The target is a lattice parameter c of 24.5061 Å ± 0.0200 Å for Nb2VSi5Ge (I4mm). The pressure is varied, and each setting is evaluated with PET-OMat-S in UPET 0.3.1. No settings other than 0, 3, 6 and 9 GPa are accessible in the calculations.

The first run, at 6 GPa, gave 24.3826 Å. Because pressure usually shortens the lattice parameters, a result that is too low indicates on which side the next setting lies. 3 GPa was therefore run, giving 24.5084 Å.

The target of 24.5061 Å is thereby met within the tolerance, and the search was stopped. Interpolation between the runs indicates that exactly 24.5061 Å would be reached at about 3.05 GPa.